### Screening of crystals of space group R3c that contain oxygen by shear modulus

Goal: find among 11 crystals of space group R3c that contain oxygen one with a shear modulus of 136 GPa within 2 GPa. Candidates are calculated one after another using PET-OMat-S in UPET. Known mean nearest-neighbour distances from earlier calculations, listed by candidate:

| candidate | mean nearest-neighbour distance (Å) |
|---|---|
| MgSiO3 | 1.82 |
| AlBiO3 | 1.99 |
| CrRuO3 | 2.02 |
| MnGeO3 | 1.94 |
| MgTiO3 | 1.90 |
| TiInO3 | 2.01 |
| ScAlO3 | 1.93 |
| RuBiO3 | 2.12 |
| TiAlO3 | 1.92 |
| LiTaO3 | 1.96 |
| NaNbO3 | 2.02 |

Guide for this search: among crystals of space group R3c that contain oxygen, those with a larger mean nearest-neighbour distance mostly have a lower shear modulus. This comes from earlier results.

The search starts with MnGeO3, which gives 90 GPa. The value is too low, so the search moves to a smaller mean nearest-neighbour distance. MgSiO3 has 1.82 Å, and its result is 136 GPa. This is the crystal that was looked for. The search ends here.